### Volume per atom of YNi4B (P6/mmm) as a function of pressure

Below, the pressure is varied for YNi4B (P6/mmm) until its volume per atom lies within 0.03 Å³ of 11.55 Å³. The calculations were done in VASP with r2SCAN. Results can be looked up for the settings 0, 2.5, 5, 7.5 and 10 GPa, but not for any intermediate setting.

The search begins with a run at 0 GPa. The result is 12.17 Å³. Given that the value is too high and that pressure lowers the volume per atom, the appropriate next setting is 5 GPa. It yields 11.84 Å³.

The last two runs, joined by a straight line, point to about 9.4 GPa. The nearest available setting is 10 GPa. It gives 11.55 Å³. Since this is within the tolerance, the search is complete.

The runs described so far are summarised below, in the order in which they were made.

| pressure (GPa) | volume per atom (Å³) |
|---|---|
| 0 | 12.17 |
| 5 | 11.84 |
| 10 | 11.55 |